An effective hole mass of 1.4 mₑ, within 0.1 mₑ, is sought among 11 crystals that contain gallium. The effective hole mass of each candidate is obtained separately from an mBJ calculation in VASP 6.6.1. The crystal structures used here had been relaxed beforehand with r2SCAN.

The table below lists the band gap for each candidate, taken from earlier calculations.

| candidate | band gap (eV) |
|---|---|
| Ga4Cl7 (R-3m) | 3.6 |
| AlGa3PN3 (Pm) | 0.8 |
| GaBiO3 (I4/mcm) | 2.4 |
| Mg2GaAgSe4 (Pmn2_1) | 2.7 |
| Mg2GaAgSe4 (I-42m) | 2.6 |
| Al2Ga2SbAs2P (Aem2) | 1.4 |
| Ga2AsP (Pmn2_1) | 2.0 |
| GaAg2BiO4 (P-3m1) | 1.6 |
| AlGa2As3 (Cm) | 1.7 |
| AlGaIn4N6 (Cm) | 1.7 |
| GaAlP2 (Cm) | 2.5 |

Within crystals that contain gallium, previous results suggest that a larger band gap usually comes with a larger effective hole mass, so the band gap serves as a guide.

The calculation for Ga4Cl7, the first candidate, yields an effective hole mass of 3.5 mₑ. Since the result lies above the target, the next candidate should have a smaller band gap. The crystal Ga2AsP, with 2.0 eV, gives 0.3 mₑ. The last two results, taken on a straight line, point to a band gap of about 2.5 eV, so GaAlP2 is chosen, whose band gap of 2.5 eV is closest among those left. It gives 0.4 mₑ. That is too low, so a crystal with a larger band gap is chosen next: Mg2GaAgSe4 (Pmn2_1), whose band gap is 2.7 eV. It gives 1.4 mₑ. The value is close enough to the target of 1.4 mₑ, so the search ends with this crystal.